The target is a band gap of 1.181 eV within 0.030 eV. Candidates are 10 crystals of space group P3m1 that contain selenium, calculated successively with PBE in Quantum ESPRESSO. Geometries come from an earlier relaxation with PBEsol.

The mean atomic mass, already known, is listed for each candidate:

| candidate | mean atomic mass (u) |
|---|---|
| ZnCdSe2 | 83.9 |
| Zn4TeSe3 | 78.3 |
| Ca4SbAsSe | 62.3 |
| Cd4TeSeS2 | 90.0 |
| Zn3Cd2HgSe6 | 91.3 |
| Cd4TeSe3 | 101.8 |
| Hg4TeSe3 | 145.9 |
| Cd2TeSe | 107.8 |
| GaInTeSe | 97.8 |
| Zn2Hg2SeS3 | 88.4 |

Earlier results show that crystals of space group P3m1 that contain selenium with a higher mean atomic mass mostly have a smaller band gap. The selection follows this trend. For Zn4TeSe3, the first candidate, the band gap is 0.596 eV. To raise the result, the next candidate has a lower mean atomic mass: Ca4SbAsSe at 62.3 u, yielding 1.169 eV. This crystal fulfils the requirement, and the search is complete after two runs.